### Adjusting the density of states near the Fermi level of Nb (bcc) by varying the share of Nb replaced by Ba

The aim of this experiment is to find the share of Nb replaced by Ba at which Nb (bcc) has a density of states near the Fermi level of 1.42 states/eV per atom, with a tolerance of 0.01 states/eV per atom. The runs use PBEsol in the unnamed code. Calculations are available only at the following settings: 0, 3.12, 6.25 and 12.5 %.

Run 1 is made at 3.12 %. It gives 1.35 states/eV per atom.

Since the result is too low and the direction of change is not yet known, a second setting, 0 %, is tested. It gives 1.42 states/eV per atom.

That is within the tolerance, and no further run is needed.